Finding the strain along [0001] under uniaxial stress at which Hf3Ti2N5 (R-3m) reaches a given density

The task is to determine at which strain along [0001] under uniaxial stress the density of Hf3Ti2N5 (R-3m) comes to 10.739 g/cm³ within 0.009 g/cm³. Each run is a PBE calculation in VASP 6.6.1. In this exercise the calculations can be carried out only at the settings -2, -1, 0, +1 and +2 %, so the answer must be chosen from among these values.

At 0 %, the starting point, the result is 10.701 g/cm³. At this stage the value is too low. It is known that stretching a crystal usually lowers its density, and so the setting -2 % should bring the value closer to the target. The run gives 10.789 g/cm³.

The straight line through the two latest runs meets the target at about -0.9 %. Taking the nearest available setting, -1 %, we find 10.745 g/cm³. The result lies within the tolerance, and the search for 10.739 g/cm³ is complete after three runs.

The table below lists all the runs described above, in the order in which they were made.

| strain (%) | density (g/cm³) |
|---|---|
| 0 | 10.701 |
| -2 | 10.789 |
| -1 | 10.745 |